This search aimed to find, among 10 sheets that contain germanium, one whose ionisation energy came within 0.1 eV of 10.3 eV. Each candidate was calculated in turn with PBE using SIESTA 5.4.2.

Values of the mean nearest-neighbour distance for all candidates came from earlier calculations and are shown below.

| candidate | mean nearest-neighbour distance (Å) |
|---|---|
| CdGeI6 | 2.863 |
| GeF4 | 1.817 |
| GeSnSeO3 | 2.116 |
| GeO | 2.126 |
| Ge2SeS | 2.508 |
| GeSnSb4Te8 | 3.057 |
| GeSn2Se6 | 2.693 |
| GeSnSe4 | 2.669 |
| GeSnO4 | 2.007 |
| GeSnBi4Te8 | 3.095 |

Earlier results for sheets that contain germanium showed that those with a larger mean nearest-neighbour distance mostly had a lower ionisation energy, and this guided the choice of candidates.

The search began with GeSnSe4, which gave 5.9 eV.

To bring the value up, the search moved to a smaller mean nearest-neighbour distance: GeF4, with 1.817 Å, gave 10.3 eV.

It was thus the crystal the search had aimed at, and no further candidates were examined.